# Finding the pressure that gives PdS (P4_2/m) a desired volume per atom

The question addressed here is at which pressure the volume per atom of PdS (P4_2/m) reaches 17.152 Å³, within 0.070 Å³, and it is answered by MACE-MPA-0 calculations in MACE. Calculations are available only at 0, 3, 6 and 12 GPa, so the answer can be given only in terms of these settings.

The first run, at 0 GPa, gives 17.998 Å³. The present value is too high. Given that pressure lowers the volume per atom, the appropriate step is towards 3 GPa, and the run at that setting returned 17.560 Å³. The last two runs, joined by a straight line, suggest that the target lies at about 5.8 GPa. The next run therefore uses 6 GPa, the nearest setting available, and gives 17.183 Å³. This meets the target: at 6 GPa the value is 17.183 Å³, reached after three runs in total.